We want the lattice parameter c of Sc (hcp) to be 5.0551 Å, give or take 0.0090 Å. The setting we change is the pressure. Each run is a PBE calculation in SIESTA. Only a fixed set of settings can be run: 0, 1.5, 3 and 6 GPa.

First run: at 1.5 GPa, we get 5.0999 Å.

The last value was too high. Since pressure usually shortens the lattice parameters, the right move is toward 6 GPa. The result there is 4.9764 Å.

A straight line through the last two points meets the target at roughly 3.1 GPa. So we try 3 GPa next. The result is 5.0539 Å.

That is within the tolerance, so the search stops here.